The question is this. Which of 12 crystals that contain tantalum has a density of states near the Fermi level of 0.762 states/eV per atom, within 0.020 states/eV per atom? The density of states near the Fermi level is calculated for one candidate at a time, with HSE06 in the unnamed code. Each structure had first been relaxed with a different method, r2SCAN.

The mean atomic mass requires no new calculation. The table shows it for every candidate.

| candidate | structure | mean atomic mass (u) |
|---|---|---|
| TiTaVN3 | P-6 | 53.63 |
| TaAu | P4/nmm | 188.96 |
| TaAlCu | Imma | 90.49 |
| Ta3Mo5 | Im-3m | 127.82 |
| TaWMo2As4 | Pmm2 | 107.05 |
| TaWMo2P4 | Pmm2 | 85.07 |
| Ti3Ta3Si4 | Amm2 | 79.88 |
| Ta3WMo2 | P4/mmm | 153.10 |
| ZrHf2TaN4 | P3m1 | 85.65 |
| Ta2N | P-31m | 125.30 |
| TaNbN2 | Pmm2 | 75.47 |
| Ti2TaMoSi4 | Pmm2 | 60.62 |

Among crystals that contain tantalum, a higher mean atomic mass mostly goes with a higher density of states near the Fermi level. We use this to guide the search. We begin with TaWMo2As4. The result is 0.389 states/eV per atom. The result lies below the target. We therefore turn to a crystal with a higher mean atomic mass: TaAu, at 188.96 u. Its value is 0.765 states/eV per atom. With this result the target is met. The search ends here.